Adjusting the strain along [11-20] under uniaxial stress to set the transverse strain of SiS2 (CdI2 type)

In this section, the strain along [11-20] under uniaxial stress was sought at which the transverse strain of SiS2 (CdI2 type) reached -0.171 % to within 0.020 %. The runs were made with rVV10 in VASP. No settings other than -1, -0.5, +0.5 and +1 % could be used for the runs.

A first run was made at +0.5 %. It gave -0.104 %. The current result was too high. As a crystal that is stretched in one direction usually shrinks across it, the setting was moved to +1 %, where the value came out at -0.212 %. Although the target of -0.171 % lay between the results of the adjacent settings +0.5 % and +1 %, neither result fell within the tolerance. +1 % came closest, giving -0.212 %. Interpolating linearly between the two results, the target would have been reached at about +0.81 %.